### Search for the pressure that yields a target lattice parameter a in H4C4NO (C2/c)

For H4C4NO (C2/c), the pressure yielding a lattice parameter a of 8.953 Å to within 0.050 Å is sought. r2SCAN+D4 calculations with VASP 6.6.1 are used for this purpose. Only the settings 0, 1.5, 3 and 4.5 GPa were accessible to the calculations.

An initial run at 0 GPa yields 9.917 Å. The current value was too high. Given that pressure usually shortens the lattice parameters, a run at 1.5 GPa was carried out, and 9.462 Å was found. The target is estimated at roughly 3.2 GPa by a straight line through the last two points. The calculation is performed at the nearest available setting, 3 GPa, giving 9.184 Å. From a straight line through the two most recent results, the target is expected at about 4.2 GPa. At 4.5 GPa, the nearest available setting, 8.979 Å is obtained. With this value, the target of 8.953 Å is reached within the tolerance after four runs, and the search was stopped.